Goal: which of 11 crystals that contain indium has an estimated Vickers hardness of 4.97 GPa, within 0.06 GPa? Estimated Vickers hardness calculated one candidate at a time, with PET-OMat-S in UPET 0.3.1.

Formation energy of the candidates, from earlier calculations:

| candidate | formation energy (eV/atom) |
|---|---|
| AlIn7P8 (P-42m) | -0.279 |
| AlGaIn2SbAs3 (Pmm2) | -0.250 |
| AlIn4As5 (Cm) | -0.276 |
| AlGaIn2Sb4 (Pm) | -0.106 |
| Al3In2Sb4P (R3m) | -0.137 |
| Ga2InAs3 (I-4m2) | -0.283 |
| Ga2InSbAs2 (P3m1) | -0.168 |
| Al3GaIn4As4P4 (P1) | -0.353 |
| In6SbAsP4 (Pm) | -0.187 |
| AlIn6As2P5 (R3m) | -0.257 |
| Ga2InAs3 (P3m1) | -0.275 |

For crystals that contain indium, a higher formation energy mostly goes with a lower estimated Vickers hardness. That is from earlier results. We use it to pick the next candidate.

Began with In6SbAsP4, which gives 4.16 GPa.

Under target, so lower formation energy next. Candidate AlIn7P8, formation energy -0.279 eV/atom. Result: 4.97 GPa.

This crystal is the one we wanted. Search done after two runs.